At which biaxial strain in the (10-10) plane does the density of Ta2NbCo9 (P-3m1) come to 11.528 g/cm³, within 0.020 g/cm³? The question is addressed by calculations with PBE, carried out in VASP. Calculations are available only at -1, 0, +1 and +2 %, so the question can be answered only for these settings.

The search begins at +2 %, where the result is 11.082 g/cm³. As the result is too low and stretching a crystal usually lowers its density, the search moves to 0 %. That run gives 11.381 g/cm³.

The last two runs, joined by a straight line, point to roughly −1.0 %. Since −1 % is the nearest setting available, it is calculated next and gives 11.533 g/cm³. In total three runs were needed, as this result falls within the tolerance.

The following table collects every run described in this article, arranged in the sequence in which it was performed.

```json
[
  {"strain (%)": 2, "density (g/cm³)": 11.082},
  {"strain (%)": 0, "density (g/cm³)": 11.381},
  {"strain (%)": -1, "density (g/cm³)": 11.533}
]
```